Among 11 crystals of space group R-3m, one with an effective hole mass of 0.16 mₑ ± 0.04 mₑ is to be found. PBEsol calculations in the unnamed plane-wave code are made for one candidate at a time.

Values of band gap, known for each candidate from previous calculations, are summarised in the following table.

| candidate | band gap (eV) |
|---|---|
| Pb2TeSe | 0.414 |
| Pb8Te4SeS3 | 0.402 |
| Zr2Hf2GeO10 | 2.348 |
| ZrSi5N8 | 1.495 |
| LiScO2 | 3.777 |
| ScAgO2 | 2.179 |
| MnSe | 0.314 |
| Mg8Te3Se4S | 0.632 |
| Na4HgAs2 | 0.522 |
| ScAuO2 | 1.794 |
| Sc2AlIn2N5 | 1.353 |

For crystals of space group R-3m, earlier results indicate that the effective hole mass is mostly larger when the band gap is larger. This trend was applied when selecting candidates.

First, Na4HgAs2 is tried, giving 0.58 mₑ. The value lies above the target, and a candidate with a smaller band gap is taken: MnSe (0.314 eV), which gives 0.18 mₑ. The target of 0.16 mₑ is met within the tolerance, so this crystal is the one that was looked for.